**Selecting a crystal with a target net spin moment per atom from films that contain iron**

The question addressed here is which of 11 films that contain iron has a net spin moment per atom of 0.328 μB, within 0.060 μB. The net spin moment per atom is calculated with PBEsol in the unnamed code for one candidate at a time. Earlier calculations have already provided the density of states near the Fermi level for every candidate, and these values are collected below.

<table>
<tr><th>candidate</th><th>crystal structure</th><th>film</th><th>DOS within 0.2 eV of the Fermi level (states/eV per atom)</th></tr>
<tr><td>MnFePdSi(110)</td><td>F-43m</td><td>8.2 Å</td><td>0.722</td></tr>
<tr><td>Fe2Ni3(10-11)</td><td>R-3m</td><td>8.5 Å</td><td>1.078</td></tr>
<tr><td>FeP(100)</td><td>Pnma</td><td>7.6 Å</td><td>0.787</td></tr>
<tr><td>TiFeO3(10-11)</td><td>R-3</td><td>8.3 Å</td><td>0.308</td></tr>
<tr><td>FeCoCu(010)</td><td>–</td><td>8 Å, Cu at the surface</td><td>0.816</td></tr>
<tr><td>Fe6Co5Ni(010)</td><td>Cmmm</td><td>17.8 Å</td><td>0.877</td></tr>
<tr><td>FeNiCu(11-20)</td><td>P3m1</td><td>6.2 Å</td><td>0.866</td></tr>
<tr><td>AlIn2Fe4(001)</td><td>–</td><td>10 Å, In at the surface</td><td>0.737</td></tr>
<tr><td>GaFe3(311)</td><td>Cu3Au type</td><td>4.3 Å</td><td>0.840</td></tr>
<tr><td>FeCoMoB4(001)</td><td>–</td><td>12 Å, Fe at the surface</td><td>0.352</td></tr>
<tr><td>AlGaFe3(10-11)</td><td>R-3m</td><td>4.2 Å</td><td>0.892</td></tr>
</table>

Among films that contain iron, a higher density of states near the Fermi level has mostly gone together with a larger net spin moment per atom in earlier results, which provides a guide for the search. The first candidate is AlIn2Fe4(001), and its net spin moment per atom is calculated to be 1.194 μB. With the value too high, the next choice is FeCoMoB4(001), which has a lower density of states near the Fermi level of 0.352 states/eV per atom and gives 0.199 μB. The result lies below the target, so the next candidate should have a higher density of states near the Fermi level. This is MnFePdSi(110), whose density of states near the Fermi level is 0.722 states/eV per atom, and it yields 1.148 μB. Across the three runs carried out, no crystal met the requirement. The guiding rule and the values already obtained indicate that the desired density of states near the Fermi level should lie between 0.352 states/eV per atom and 0.722 states/eV per atom, and because none of the untried candidates falls inside these bounds, the search was brought to an end. The nearest value was found for FeCoMoB4(001), namely 0.199 μB.